# A search among films with (010) faces for a chosen electron affinity

Using r2SCAN in GPAW, I calculated the electron affinity for one candidate at a time, to find which of 15 films with (010) faces reaches 4.490 eV within 0.100 eV. From earlier calculations, the band gap of every candidate is already known. The values are as follows.

| candidate | crystal structure | film | band gap (eV) |
|---|---|---|---|
| HfO2(010) | Pca2_1 | 10.0 Å | 4.095 |
| Cd5HgS6(010) | Cm | 18.9 Å | 1.478 |
| SrSO3(010) | P2_1/m | 5.3 Å | 4.723 |
| InI(010) | Cmcm | 12.4 Å | 1.813 |
| Al2GaSb2As(010) | Imm2 | 19.1 Å | 0.789 |
| ZrHfO4(010) | Pc | 10.1 Å | 3.926 |
| CsO(010) | Immm | 12.7 Å | 1.641 |
| CsBaI3(010) | Pnma | 10.5 Å | 4.173 |
| GaIn2Sb3(010) | Imm2 | 6.8 Å | 0.234 |
| Ga3As2P(010) | Imm2 | 11.8 Å | 1.310 |
| ZnCdSe2(010) | Pmc2_1 | 7.2 Å | 2.032 |
| ScInN2(010) | Pmc2_1 | 18.3 Å | 1.486 |
| AlIn2Sb3(010) | Imm2 | 20.3 Å | 0.968 |
| Ga2InSb3(010) | Imm2 | 20.2 Å | 0.688 |
| Al2InBi2As(010) | Cm | 8.9 Å | 0.980 |

For films with (010) faces, earlier results indicate that the electron affinity is mostly smaller where the band gap is larger. The choice of candidates followed this.

For AlIn2Sb3(010), the first candidate, the result was 3.839 eV.

Since this falls short of the target, I turned to a crystal with a smaller band gap, namely Ga2InSb3(010) (0.688 eV), and obtained 4.006 eV.

The result being too low, the next candidate was GaIn2Sb3(010), which has a smaller band gap (0.234 eV). It gave 4.458 eV.

This crystal is therefore the one sought, found after three runs.